**Tuning the Fermi velocity of ZnAl2 (P-3m1) by biaxial strain in the (0001) plane**

The aim is to find the biaxial strain in the (0001) plane at which ZnAl2 (P-3m1) has a Fermi velocity of 12.556 ×10⁵ m/s, within 0.020 ×10⁵ m/s. Method: PBE in GPAW. The available settings are -3, -2, -1 and 0 %, and no others can be run.

At 0 % the result is 12.800 ×10⁵ m/s. Starting at the extreme setting left a value that is too high. Every remaining setting lies on one side. The next run uses -2 % and gives 12.556 ×10⁵ m/s. Close enough to the target. Search finished after two runs.